At which share of Si replaced by Ge the bulk modulus of SiC (zinc blende) reaches 191 GPa, within 2 GPa, is determined below by a series of PBE calculations in VASP 6.6.1. The available runs are restricted to the settings 0, 25, 50, 75 and 100 %.

A first calculation at 100 % gives 171 GPa. Because the initial run was made at the extreme setting and its value was too low, the search could continue in one direction only. At 50 % the value is 192 GPa. With this result the target of 191 GPa is met within the tolerance, and the search ends.